# Identifying a crystal with a prescribed isotopically pure lattice thermal conductivity at 300 K among crystals of space group I-4m2

To find a crystal among 9 crystals of space group I-4m2 whose isotopically pure lattice thermal conductivity at 300 K equals 36.3 W/(m K) within 2.0 W/(m K), we calculated the isotopically pure lattice thermal conductivity at 300 K candidate by candidate using PBEsol in VASP.

Values of the Debye temperature for all candidates are available from earlier calculations and are listed below.

```
candidate,elastic Debye temperature (K)
AlIn2N3,468
Si2Ge,497
Al2GaSb2As,295
AlIn2As3,272
AlGa2As2P,377
ZrHfSi2O8,643
B3PN2,1451
Zn2CdS3,297
Al2InSbAs2,290
```

For crystals of space group I-4m2, a higher Debye temperature has mostly been found alongside a higher isotopically pure lattice thermal conductivity at 300 K in earlier results, which informed the order in which candidates were examined.

The first candidate, AlIn2N3, gives an isotopically pure lattice thermal conductivity at 300 K of 71.1 W/(m K).

The value exceeds the target, and we therefore selected AlIn2As3, whose Debye temperature of 272 K is lower. Its calculation gives 14.6 W/(m K).

A straight line through the last two results puts the target at a Debye temperature of about 347 K. Of the candidates left, AlGa2As2P comes nearest, with 377 K. It gives 36.3 W/(m K).

This crystal is therefore the one sought, and the search ended after three runs.